Searching single layers that contain sulfur for a target electron affinity

We ask which of 12 single layers that contain sulfur has an electron affinity of 5.118 eV, within 0.060 eV. We compute the electron affinity for one candidate at a time with PBEsol in VASP 6.6.1.

Known values of the band gap, from earlier calculations, are listed for each candidate in the table.

```
candidate      band gap (eV)
ZrSnSe2S2               0.00
ZrHfSe3S                0.36
ZrTiSnS6                0.72
In2Sb6Te5Se6S           0.47
Zr2Hf2TeSe3S4           0.00
TaNbSe2S2I4             1.35
ZrHf3Se7S               0.38
HfPtS4                  0.80
BiSb3Te4S2              0.71
Bi4Sb2Te2S7             0.94
Hf2SnS6                 1.02
WMo3S8                  1.80
```

Earlier results for single layers that contain sulfur show that a larger band gap mostly goes with a smaller electron affinity. This trend guides the choice of candidates.

The first candidate is ZrSnSe2S2. Its electron affinity comes out as 6.239 eV. Since the value is above the target, we try HfPtS4, with a larger band gap of 0.80 eV. This gives 5.151 eV. It matches 5.118 eV within the tolerance. The search ends after two runs.